A target elastic constant C12 among crystals with the antifluorite structure

Among 11 crystals with the antifluorite structure, we look for one with an elastic constant C12 of 105.65 GPa, to within 3.00 GPa. Candidates are calculated one after another with PET-MAD-S 1.6 in UPET 0.3.1. The table gives the formation energy of the candidates, taken from earlier calculations.

```
candidate  formation energy (eV/atom)
Mg2Si                         -0.2075
Zn2Ge                          0.0624
Ag2Pb                          0.3251
Al2Pt                         -0.9636
Ga2Au                         -0.2404
Ga2Pt                         -0.6275
Zn2Sn                          0.1503
Zn2Pt                         -0.4219
Mg2Ge                         -0.3567
In2Au                         -0.2883
Zn2Si                          0.1436
```

For crystals with the antifluorite structure, earlier results indicate that the elastic constant C12 is mostly lower where the formation energy is higher. The choice of candidates follows this trend.

For Mg2Ge, the first candidate, the calculated elastic constant C12 is 22.90 GPa. To raise the result, Al2Pt is taken next, with a lower formation energy of -0.9636 eV/atom. It gives 104.57 GPa. The tolerance is met, and the search ends with this crystal.